**Setting the lattice parameter a of SrCuPbO3 (Imm2) through the pressure**

At which pressure does the lattice parameter a of SrCuPbO3 (Imm2) come to 3.4160 Å, within 0.0080 Å? I answered this with calculations using PBE+D3 in CP2K. Only 0, 2.5, 5 and 10 GPa can be used as settings.

Starting at 0 GPa, I obtain 3.5669 Å. The value so far is too high. Since pressure usually shortens the lattice parameters, I moved to 2.5 GPa, which gave 3.5246 Å. A straight line through the last two runs reaches the target at about 8.9 GPa. The nearest available setting is 10 GPa, which gives 3.4137 Å. This falls within the tolerance, which ends the search after three runs.